# Tuning SrCaTi2O6 (P4/mmm) to a wanted mean nearest-neighbour distance by varying the pressure

We want the pressure at which SrCaTi2O6 (P4/mmm) has a mean nearest-neighbour distance of 2.0852 Å, give or take 0.0010 Å. The runs below use rigid-ion Morse in LAMMPS. The choice is limited to 0, 2.5, 5 and 7.5 GPa, so any answer has to be one of those.

I started at 0 GPa, which gives 2.0948 Å. At this point the result is too high. The physics helps here: pressure usually brings the atoms closer together. So 5 GPa is the sensible next step, and it returns 2.0763 Å. From the last two results, a straight line hits the target at roughly 2.6 GPa. The nearest setting, 2.5 GPa, gives 2.0852 Å. That meets the target within the tolerance, and the search ends here.